Which of 12 point defects in crystals that contain nitrogen has a defect formation energy of 4.0 eV, within 0.4 eV? Candidates are calculated one at a time with r2SCAN using the unnamed code.

The table below lists the outward shift of the neighbours of each candidate. These values come from earlier calculations.

\begin{tabular}{lrrr}
\hline
candidate & crystal structure & defect & mean outward shift of neighbours (Å) \\
\hline
W3Mo5N8 & Pm & W-on-Mo antisite (site 2 of 5), cell of 32 atoms & -0.011 \\
Sc5InN6 & P2/m & Sc vacancy (site 2 of 3), cell of 23 atoms & 0.123 \\
WMoN2 & Pmc2\_1 & N vacancy (next to 4 Mo and 2 W), cell of 31 atoms & -0.005 \\
SiGe3Sn2N8 & R3m & Ge vacancy, cell of 27 atoms & 0.168 \\
Al3Ga2InN6 & Pm & N-on-Al antisite (site 3 of 3), cell of 24 atoms & 0.121 \\
Al2In2P3N & P3m1 & In vacancy (next to 3 N and 1 P), cell of 31 atoms & 0.241 \\
Zr4CN3 & Pmmm & N vacancy (site 1 of 2), cell of 31 atoms & 0.066 \\
Ga3InN4 & P6\_3mc & Ga-on-In antisite, cell of 48 atoms & -0.154 \\
Hf2Ti5N7 & C2/m & N vacancy (site 4 of 4), cell of 27 atoms & 0.069 \\
In6PN5 & P3m1 & N vacancy (site 4 of 5), cell of 35 atoms & -0.056 \\
Ge2SiN4 & Cc & Si-on-Ge antisite (site 2 of 2), cell of 28 atoms & -0.089 \\
Hf2CN & P-3m1 & Hf vacancy, cell of 35 atoms & 0.127 \\
\hline
\end{tabular}

Among point defects in crystals that contain nitrogen, a larger outward shift of the neighbours usually goes with a higher defect formation energy. The search uses this to pick the next candidate.

Candidate one is the Ga-on-In antisite in Ga3InN4. Its calculated defect formation energy is -1.1 eV. The result is below the target. The next candidate should have a larger outward shift of the neighbours. That is the W-on-Mo antisite in W3Mo5N8, at -0.011 Å, which gives 0.6 eV. The last result is too low. A larger outward shift of the neighbours should help, so the N vacancy in Hf2Ti5N7 (0.069 Å) is calculated. It gives 3.3 eV. This is too low. So a crystal with a larger outward shift of the neighbours is next: the N-on-Al antisite in Al3Ga2InN6, with 0.121 Å. It gives 9.1 eV. The search stops with no crystal found. To fit, a crystal would need an outward shift of the neighbours of at least 0.069 Å and at most 0.121 Å. This follows from the results of four runs and from the rule used to pick candidates. No remaining candidate has such an outward shift of the neighbours. The nearest value came from the N vacancy in Hf2Ti5N7, which has 3.3 eV.